Among 10 crystals that contain silicon, which reaches a minimum direct gap of 6.350 eV to within 0.200 eV? Calculations with VASP at the r2SCAN level, one crystal at a time, decide it. Prior to these runs, each structure was relaxed with PBEsol.

Listed below is the mean atomic mass of each candidate, already known:

```
candidate         mean atomic mass (u)
HfSiO4 (P2)                       45.1
Si3Ge3N8 (R-3m)                   29.6
ZnSiN2 (P3m1)                     30.4
Y3ScSi6N8O6 (Cm)                  28.7
HfSiGeN4 (Pm)                     47.9
ZnGa6SiN8 (Pm)                    39.0
SiO2 (P1)                         20.0
SiSnC2 (P6_3mc)                   42.7
ZrSi2O6 (C222)                    27.0
ZrSi3O8 (Cmmm)                    25.3
```

Following earlier results for crystals that contain silicon, in which a higher mean atomic mass mostly came with a smaller minimum direct gap, the choice is made accordingly. The first candidate is ZrSi3O8, with a minimum direct gap of 3.532 eV. Too low. Next is SiO2, with the lower mean atomic mass of 20.0 u, giving 6.309 eV. That matches 6.350 eV within tolerance, and this crystal is the one looked for, found after two runs.